Setting the strain along [100] under uniaxial stress to obtain a given density for FeNi (P4/mmm)

We ask at which strain along [100] under uniaxial stress the density of FeNi (P4/mmm) reaches 8.45 g/cm³ within 0.01 g/cm³, and answer this with MACE-MPA-0 calculations in MACE. We compute this quantity only at -3, -1.5, 0, +1.5 and +3 %.

A first calculation at 0 % gives 8.35 g/cm³. So far the value is too low. The known trend that stretching a crystal usually lowers its density points toward -3 %, and the run there produces 8.49 g/cm³. Drawing a straight line through the two latest results places the target at about -2.1 %. At the nearest setting, -1.5 %, we find 8.42 g/cm³. The results for -3 % and -1.5 % enclose the target of 8.45 g/cm³, but the available settings do not allow a closer approach. The nearest result comes from -1.5 % and equals 8.42 g/cm³. Linear interpolation gives an estimate of about -2.1 % for the target.

We summarize all of these runs below, in the order in which they were made.

```
strain (%)  density (g/cm³)
0                      8.35
-3                     8.49
-1.5                   8.42
```